This entry determines, by vdW-DF-cx calculations in SIESTA 5.4.2, the strain along [0001] under uniaxial stress at which Ta2Co9W (R3m) attains a density of 12.87 g/cm³ within 0.01 g/cm³. Calculations can be done at -0.75, 0, +0.75 and +1.5 % and at no other settings.

A first calculation at -0.75 % yields 12.98 g/cm³.

I next try +0.75 %, because the current value is too high and stretching a crystal usually lowers its density. The run gives 12.87 g/cm³.

The result falls inside the tolerance, and I stop the search at this point.